Screening of crystals of space group I4/mmm for a target longitudinal speed of sound

Among 11 crystals of space group I4/mmm, one with a longitudinal speed of sound of 5.269 km/s, within 0.090 km/s, is to be found. Candidates are calculated one at a time with PET-OMat-S in UPET 0.3.1.

Values of mean nearest-neighbour distance from earlier calculations are given for each candidate in the table below.

```json
[
  {"candidate": "Co2NiCu11Pt2", "mean nearest-neighbour distance (Å)": 2.538},
  {"candidate": "LiHf2", "mean nearest-neighbour distance (Å)": 3.022},
  {"candidate": "V8Pt", "mean nearest-neighbour distance (Å)": 2.561},
  {"candidate": "Al4Co2AgRu", "mean nearest-neighbour distance (Å)": 2.500},
  {"candidate": "Zr2Pd", "mean nearest-neighbour distance (Å)": 2.911},
  {"candidate": "Ta3Nb2", "mean nearest-neighbour distance (Å)": 2.872},
  {"candidate": "Co6W", "mean nearest-neighbour distance (Å)": 2.476},
  {"candidate": "Ru8W", "mean nearest-neighbour distance (Å)": 2.688},
  {"candidate": "Ta2Nb2C3", "mean nearest-neighbour distance (Å)": 2.184},
  {"candidate": "ZrHf4C5", "mean nearest-neighbour distance (Å)": 2.319},
  {"candidate": "Fe2CoCu", "mean nearest-neighbour distance (Å)": 2.493}
]
```

Among crystals of space group I4/mmm, a larger mean nearest-neighbour distance has mostly gone with a lower longitudinal speed of sound in earlier results. The choice is guided by this. First candidate: Co2NiCu11Pt2. Result: 4.726 km/s. To bring the result up, Co6W is calculated next, with a smaller mean nearest-neighbour distance of 2.476 Å. It gives 5.523 km/s. A straight line through the last two results puts the target at a mean nearest-neighbour distance of about 2.496 Å. Of those left, Fe2CoCu comes nearest (2.493 Å) and gives 5.279 km/s. This crystal matches the target, so the search is stopped. Total: three runs.